The question addressed here is at which biaxial strain in the (001) plane the minimum direct gap of Pb3SeS2 (I4/mmm) reaches 0.534 eV, within 0.007 eV, and it is answered by PBE calculations in GPAW 26.7.0. Calculations are available only at 0, +0.8, +1.6 and +2.4 %, so the answer can be given only in terms of these settings.

At +0.8 %, the initial run produces 0.520 eV. The value lies below the target, but one run alone cannot show which way to go, and a second run at +1.6 % therefore follows. It gives 0.556 eV. Since the target of 0.534 eV falls between the results at +0.8 % and +1.6 %, two adjacent settings, and neither is within the tolerance, the search concludes without a match. The nearer of the two is +0.8 %, which gave 0.520 eV, and a linear interpolation suggests that the target would be reached near +1.11 %.